Finding the pressure that gives LaAlO3 (cubic perovskite) a wanted change in volume per atom

For LaAlO3 (cubic perovskite), the change in volume per atom is to be brought to -4.8 %, within 0.2 %, by choosing the pressure. Calculations with LDA in GPAW 26.7.0 at different settings settle the question. Calculations are available only at 3, 6, 9 and 12 GPa, so the answer has to be chosen from among these settings.

The first run, at 3 GPa, gives -1.3 %. We started at one end of the available settings, and the value there is too high. Only the settings on the opposite side can help, so the next run uses 9 GPa and yields -3.6 %.

Drawing a straight line through the last two results, we expect the target near 12.1 GPa. We therefore run at 12 GPa, the closest available setting, and obtain -4.7 %. That is close enough to the target, and the search is complete after three runs.